Search among crystals of space group P4/nmm for a specified maximum zone-centre phonon frequency without LO shift

We sought, among 13 crystals of space group P4/nmm, a crystal with a maximum zone-centre phonon frequency without LO shift of 656.76 cm⁻¹, within 10.00 cm⁻¹. The maximum zone-centre phonon frequency without LO shift was calculated for one candidate at a time with PET-OMat-S in UPET 0.3.1. Each candidate's bulk modulus is already known from earlier calculations, and the values are tabulated as follows.

\begin{tabular}{lr}
\hline
candidate & bulk modulus (GPa) \\
\hline
HfWO4 & 249.3 \\
LiZrSiP & 93.8 \\
TiNbCu & 135.3 \\
TaMnP & 216.0 \\
KNaTe & 16.3 \\
CuAuSb & 90.4 \\
CaLiBi & 31.1 \\
NaCuSe & 41.4 \\
SmCoPF & 127.7 \\
LaZn2SnAs & 61.4 \\
EuPd2Ge2 & 89.7 \\
CeMgBiSb & 47.8 \\
SrTiBePb2 & 50.1 \\
\hline
\end{tabular}

Previous results for crystals of space group P4/nmm show a general tendency for the maximum zone-centre phonon frequency without LO shift to be higher when the bulk modulus is higher, and candidates were chosen with this in mind. Starting with CeMgBiSb, the calculated maximum zone-centre phonon frequency without LO shift is 227.18 cm⁻¹. The value lies below the target. The next candidate, HfWO4, has a higher bulk modulus of 249.3 GPa and yields 658.81 cm⁻¹. This crystal meets the requirement, and no further candidates were examined.